Goal: a change in volume per atom of 1.9 %, to within 0.1 %. The candidates are 11 point defects in crystals that contain platinum. rev-vdW-DF2 calculations in VASP 6.6.1 are run for one at a time.

Each candidate has a known distance to the site's neighbours. These values come from earlier calculations and are listed below.

\begin{tabular}{lrrr}
\hline
candidate & crystal structure & defect & mean distance to neighbours (Å) \\
\hline
Pt4Se5S3 & P3m1 & P-doped, cell of 36 atoms & 2.413 \\
PtWTeS3 & P3m1 & In-doped, cell of 24 atoms & 2.780 \\
Pt3TeSe4S & Cm & Bi-doped, cell of 27 atoms & 2.758 \\
Pt2SnSe6 & P-3m1 & 25\% In & 2.751 \\
Pt3TeSe5 & P31m & Fe-doped, cell of 27 atoms & 2.430 \\
PtSnS4 & C2/m & Cl-doped, cell of 36 atoms & 2.655 \\
ZrPt2Se6 & P-3m1 & As-doped, cell of 36 atoms & 2.531 \\
PtSiSnC & R3m & 12.5\% As & 1.963 \\
Pt3Se5S & P3m1 & 20\% Sb & 2.629 \\
PtSn2Se5S & P3m1 & As-doped, cell of 36 atoms & 2.542 \\
Pt2TeSe3 & P3m1 & 16.7\% I & 2.798 \\
\hline
\end{tabular}

The choice is guided by earlier results. In point defects in crystals that contain platinum, a larger distance to the site's neighbours mostly comes with a larger change in volume per atom.

We start with As-doped PtSn2Se5S. The result is -0.4 %.

The value is below the target. Next is Pt2TeSe3 with 16.7% I, with a larger distance to the site's neighbours of 2.798 Å. It gives 4.6 %.

Linear estimate: distance to the site's neighbours near 2.660 Å. Of the remaining crystals, Cl-doped PtSnS4 is closest (2.655 Å). The calculation gives 0.1 %.

Next comes a linear estimate: a distance to the site's neighbours of about 2.712 Å. That points to Pt2SnSe6 with 25% In, whose distance to the site's neighbours is 2.751 Å. It gives 1.8 %.

Close enough. This is the crystal with a result near 1.9 %, and no more candidates are needed.